Selecting the share of S replaced by P for a given Poisson's ratio in YS (rock salt)

This section seeks the share of S replaced by P for which YS (rock salt) attains a Poisson's ratio of 0.3051, allowing a deviation of 0.0040. The Poisson's ratio is calculated with PBEsol using VASP. Runs were possible at 0, 25, 50, 75 and 100 % only, and the discussion below is confined to these settings.

A first run is made at 100 %, yielding 0.2211. The value obtained at the extreme setting used first is too low. This leaves only the settings on one side to be examined, beginning with 50 %, for which the calculation gives 0.2270. Since the direction was correct but the step too small, the search proceeds further, to 0 %, where the value is 0.3029. The result agrees with the target of 0.3051 to within the tolerance, so no further runs are required.

In summary, the complete sequence of runs is set out in the following table.

| share replaced (%) | Poisson's ratio |
|---|---|
| 100 | 0.2211 |
| 50 | 0.2270 |
| 0 | 0.3029 |